A value of the biaxial strain in the (001) plane is looked for at which the in-plane stress of Na2CO3 (C2/m) lies within 0.20 GPa of −1.61 GPa. The calculations are done in VASP 6.6.1 with PBE. Runs are restricted to a fixed set of settings, namely -1.5, -0.75, +0.75 and +1.5 %.

The first run is made at +1.5 %, and a value of 1.57 GPa is obtained. A value that is too high has been obtained. As more stretching needs more tensile stress, the next run is made at −0.75 %. This run yields −0.84 GPa. From the last two runs, a straight line gives about −1.47 % for the target. The closest available setting, −1.5 %, is chosen, and −1.71 GPa is found. The result is close enough to the target, −1.61 GPa, and no further runs are needed. In total, three runs were made.

A complete list of the runs, in the order in which they were made, is given below.

```
strain (%)	in-plane stress (GPa)
1.5	1.57
-0.75	-0.84
-1.5	-1.71
```